## Choosing the pressure that gives TaN (P-62m) a wanted c-axis product of resistivity and mean free path

We want the pressure at which TaN (P-62m) has a c-axis product of resistivity and mean free path of 36.411 ×10⁻¹⁶ Ω m², give or take 0.010 ×10⁻¹⁶ Ω m². To find it we run PBEsol calculations with the unnamed plane-wave code. Now, runs can be done at 0, 3, 6 and 9 GPa, but not at any other setting.

We start at 0 GPa, which gives 36.547 ×10⁻¹⁶ Ω m².

The first run lay at the limit of the available settings, and its value is too high. Of the settings left, 6 GPa is taken next. The result is 36.408 ×10⁻¹⁶ Ω m². So we have hit the target of 36.411 ×10⁻¹⁶ Ω m² within the tolerance, and it took two runs in total.